The aim is to find the biaxial strain in the (001) plane that brings the electronic permittivity of PbTiO3 (P4mm) to 6.783, with a tolerance of 0.040. Runs were done with PBEsol in VASP 6.6.1. Calculations can be carried out at -3.6, -2.4, -1.2 and 0 % only.

At -2.4 %, a value of 6.652 is obtained. Too low a value is obtained. To find the direction, a further run was made at -3.6 %, with a result of 6.539. From a straight line through the two most recent results, the target should be met near -1.0 %. The run was made at -1.2 %, the nearest possible setting, giving 6.871. Neither -2.4 % nor -1.2 % gives a result within tolerance, although the target of 6.783 lies between them and no setting exists in between. The nearer of the two is -1.2 %, at 6.871. Interpolating linearly, the target would be reached at about -1.7 %.